## Matching a target lattice parameter a within crystals of space group P3_121

The search covers 10 crystals of space group P3_121. The goal is a lattice parameter a of 5.607 Å within 0.050 Å, calculated for each candidate in turn with MACE-MPA-0+D3(BJ) in MACE 0.3.16. The table below lists the mean atomic mass of every candidate, which is already known.

```
candidate	mean atomic mass (u)
B2S3	23.56
AlPO4	20.33
CO2	14.67
B2Se3	51.71
AlNO4	17.50
BeF2	15.67
B2O3	13.92
GaPO4	27.45
ZrO2	41.07
AlAsO4	27.65
```

Among crystals of space group P3_121, those with a higher mean atomic mass mostly have a larger lattice parameter a in earlier results, and this guides our choice.

For CO2, the first candidate, you obtain 4.051 Å.

The result lies below the target. You move to a higher mean atomic mass and pick ZrO2 (41.07 u), which yields 6.174 Å.

The result lies above the target. You move to a lower mean atomic mass and pick AlAsO4 (27.65 u), which yields 5.056 Å.

None of the untried candidates has a mean atomic mass between 27.65 u and 41.07 u, the range that the results and the search rule point to. The search therefore ends without a match after three runs. The closest value comes from AlAsO4: 5.056 Å.